The question here is at which biaxial strain in the (001) plane the minimum optical phonon frequency of HfTiCN (P4/mmm) comes to 228.9 cm⁻¹, to within 0.8 cm⁻¹. Calculations with PET-OMat-S in UPET are used to find it. We are restricted here to a fixed set of settings, namely -1, 0, +1 and +2 %.

The first run, at +1 %, gives 219.5 cm⁻¹. We are too low so far, but one point alone does not show the direction. A run at -1 % gives 228.8 cm⁻¹. This value is close enough to the target, so the search is finished.